The task is to find, among 11 crystals of space group Fm-3m that contain molybdenum, a crystal whose Debye temperature is 375.50 K within 9.00 K. The calculations use PET-OMAD-S in UPET. They are done one candidate at a time.

The following table lists the mean nearest-neighbour distance of the candidates. All values come from earlier calculations.

| candidate | mean nearest-neighbour distance (Å) |
|---|---|
| Cr3Mo | 2.515 |
| Nb3Mo | 2.798 |
| VMo3 | 2.673 |
| NbMo3 | 2.737 |
| Ta3Mo | 2.802 |
| V3Mo | 2.596 |
| W3Mo | 2.727 |
| CrMo3 | 2.652 |
| WMoO6 | 1.898 |
| WMo3 | 2.716 |
| TaMo3 | 2.738 |

For crystals of space group Fm-3m that contain molybdenum, mean nearest-neighbour distance and Debye temperature tend to move in opposite directions. A larger mean nearest-neighbour distance mostly means a lower Debye temperature. This trend steers the search. The search begins with W3Mo, which gives 341.73 K. The result is too low. CrMo3 has a smaller mean nearest-neighbour distance, namely 2.652 Å. It comes out at 411.93 K. Drawing a straight line through the last two results gives about 2.691 Å for the mean nearest-neighbour distance. Of those left, VMo3 (2.673 Å) is nearest: 401.24 K. The result is too high. WMo3 has a larger mean nearest-neighbour distance, namely 2.716 Å. It comes out at 375.46 K. This crystal is the one sought. The search took four runs.